At which biaxial strain in the (001) plane does the band gap of AlGa5N6 (Cm) come to 2.135 eV, within 0.010 eV? This is determined from PBE calculations carried out in VASP 6.6.1. The available runs are restricted to -2.4, -1.2, 0, +1.2 and +2.4 %, and no intermediate settings can be computed.

The initial run is made at 0 % and yields 2.043 eV.

The value falls short of the target. Since one run does not indicate the direction of change, a second calculation is made at -1.2 %. It gives 2.099 eV.

Linear estimation from the last two results places the target near -2.0 %. The closest setting available is -2.4 %, where the value is 2.131 eV.

The result is within the tolerance, so the search is complete after three runs.